**Tuning the volume per atom of HgTe (zinc blende) through the share of Te replaced by Se**

We want to know the share of Te replaced by Se for which the volume per atom of HgTe (zinc blende) comes to 29.56 Å³ within 0.30 Å³. Calculations with Stillinger-Weber, carried out in LAMMPS 22 Jul 2025, will tell us. Keep in mind that runs are available only at 0, 25, 50, 75 and 100 %, so the answer has to be one of these values.

As a starting point we take 50 %, and the result is 30.84 Å³.

The value lies above the target. Since one run does not show the direction, we try 75 % next, which gives 29.48 Å³.

This result is within the tolerance, which completes the search.